This search targets a mean nearest-neighbour distance of 1.7877 Å (within 0.0200 Å) among 15 crystals that contain titanium. I calculate candidates one by one with rigid-ion Morse in LAMMPS 22 Jul 2025.

The mean atomic mass is already known for every candidate and is listed below.

| candidate | structure | mean atomic mass (u) |
|---|---|---|
| TiSiO4 | C2 | 23 |
| BaSc2TiO6 | Imm2 | 37 |
| Li4TiO4 | Cmcm | 16 |
| TiSnO4 | Pmn2_1 | 38 |
| Ti3SnO8 | Immm | 33 |
| BaSc2TiO6 | R32 | 37 |
| Zr3TiO8 | Pmmm | 37 |
| Ti3SiO8 | C222 | 25 |
| TiSi3O8 | P-4m2 | 22 |
| Mg2ZrTiO6 | P4/mmm | 28 |
| Mg2TiSiO6 | R-3 | 22 |
| Mg2TiO4 | I-42d | 23 |
| CaMgTi2O6 | Imm2 | 26 |
| SrTiO3 | cubic perovskite | 37 |
| TiO2 | P3_121 | 27 |

For crystals that contain titanium, earlier results indicate that the mean nearest-neighbour distance is mostly larger where the mean atomic mass is higher. This guides my choice.

I begin with Zr3TiO8 and find a mean nearest-neighbour distance of 2.1740 Å.

With the result above the target, I move to TiSi3O8, whose mean atomic mass of 22 u is lower. The calculation gives 1.6205 Å.

A straight line through the last two results puts the target at a mean atomic mass of about 27 u. Of the remaining candidates, TiO2 (27 u) comes closest and gives 1.7801 Å.

This crystal is the one sought, as its value is close enough to 1.7877 Å to meet the tolerance.